Which of 11 crystals of space group P-43m has a maximum zone-centre phonon frequency without LO shift of 642.34 cm⁻¹, within 20.00 cm⁻¹? Maximum zone-centre phonon frequency without LO shift is calculated for one candidate at a time with PBE in Quantum ESPRESSO 7.5. Earlier calculations give the following volume per atom for each candidate.

```
candidate,volume per atom (Å³)
ZnCd3Se4,28.09
Si3Ge5,22.34
Al3InN4,11.85
Au4SO,21.29
Ga3AlN4,11.48
In4AsN3,18.88
Al4As3P,22.80
ZnCd3Te4,34.58
Ga3InN4,12.74
TaCu3S4,21.21
ZnCd3S4,24.52
```

The choice of the next candidate follows a trend seen in earlier results for crystals of space group P-43m: a larger volume per atom mostly comes with a lower maximum zone-centre phonon frequency without LO shift.

For ZnCd3S4, the first candidate, the calculation gives 282.32 cm⁻¹.

The value is too low. Ga3AlN4, whose volume per atom is smaller at 11.48 Å³, is calculated next and gives 678.13 cm⁻¹.

Linear estimate from the last two results: volume per atom ≈ 12.66 Å³. Nearest remaining candidate: Ga3InN4 (12.74 Å³), result 631.48 cm⁻¹.

Search complete: this crystal meets 642.34 cm⁻¹.